We ask what biaxial strain in the (0001) plane brings the volume per atom of AlBN2 (P3m1) to 8.07 Å³, allowing a deviation of 0.02 Å³. The answer is sought through calculations with WC in Quantum ESPRESSO 7.5. At our disposal are runs at the settings -3.6, -2.4, -1.2 and 0 % and at no others, and it is within this set that the answer has to be found.

Starting at 0 %, one obtains 8.24 Å³.

It is known that stretching a crystal usually gives it more volume. With the current value too high, this fixes the side on which the search must continue, and the run with -2.4 % returned 7.91 Å³.

The last two runs, joined by a straight line, suggest that the target is reached at about -1.2 %. We therefore take -1.2 %, the nearest setting, and obtain 8.08 Å³.

This lies within the tolerance, and the search ends here.

All of these calculations are gathered in the table that follows, in the order in which they were performed.

| strain (%) | volume per atom (Å³) |
|---|---|
| 0 | 8.24 |
| -2.4 | 7.91 |
| -1.2 | 8.08 |